# Crystals of space group P3m1: a search by elastic constant C11

Among 14 crystals of space group P3m1, which one has an elastic constant C11 of 149 GPa, within 7 GPa? I find out with LDA calculations in VASP, one crystal at a time. Before starting, I list the volume per atom of the candidates, which earlier calculations have already provided.

| candidate | volume per atom (Å³) |
|---|---|
| B6Sb5As | 16.9 |
| Al2SbAs | 25.5 |
| HfSeS | 22.0 |
| YScInN3 | 12.4 |
| Al2GaInP4 | 21.1 |
| MgCdSe2 | 26.4 |
| GaInSbAs | 27.6 |
| Al3SbP2 | 22.8 |
| Zn3TeS2 | 21.3 |
| AlGa2Sb3 | 28.1 |
| ZrSeS | 22.4 |
| Zn2CdTe3 | 29.0 |
| AlGaSbP | 23.8 |
| LiBSe2 | 17.2 |

In earlier results for crystals of space group P3m1, the volume per atom and the elastic constant C11 mostly move in opposite directions: a larger volume per atom usually means a lower elastic constant C11. I let this guide the search.

I begin the search with Al2SbAs and obtain 111 GPa.

Since the value is too low, I move to Al3SbP2, whose volume per atom is smaller at 22.8 Å³. The result is 134 GPa.

The last two results, joined by a straight line, point to a volume per atom of about 21.0 Å³. I pick Al2GaInP4, the nearest remaining candidate with 21.1 Å³, which gives 146 GPa.

So this crystal is the one I wanted, and I stop here.